My goal was a mean nearest-neighbour distance of 2.833 Å for Li9BiSb2 (Immm), within 0.002 Å, by adjusting the biaxial strain in the (001) plane. I did the calculations in GPAW 26.7.0 at the PBEsol level. Runs are possible only at -1.5, -0.75, 0, +0.75 and +1.5 %.

I began with 0 %, which gave 2.825 Å.

The last result was too low, and since stretching a crystal usually moves its atoms apart, +0.75 % was the sensible next setting. That run gave 2.833 Å. Close enough to the target, so I stopped here.